Aim: among 11 crystals that contain indium, find one with a band gap of 2.0 eV, within 0.1 eV. Candidates are calculated one by one with MS2 in VASP. Known formation energy per candidate, taken from previous calculations:

```
candidate          formation energy (eV/atom)
ScAl2In3N6 (P31m)                      −0.716
Al3InSb4 (P-43m)                       −0.180
In4BiP3 (P-43m)                        −0.075
ScInN2 (Pmmn)                          −0.921
InAg6Sn (Fm-3m)                        −0.059
Y2GaInN4 (I-4m2)                       −0.834
InBP2 (P-4m2)                           0.023
TaInO4 (P2/c)                          −2.497
GaInN2 (R3m)                           −0.174
AlIn2As3 (I-4m2)                       −0.337
In4SbP3 (P-43m)                        −0.139
```

Earlier results for crystals that contain indium show that a higher formation energy mostly goes with a smaller band gap. This guides the choice of the next candidate.

Starting with AlIn2As3, the band gap comes out as 0.7 eV.

Since the value is below the target, ScInN2 follows, with its lower formation energy of −0.921 eV/atom. It gives 2.0 eV.

The target was 2.0 eV, and this crystal meets it. Search stopped after two runs.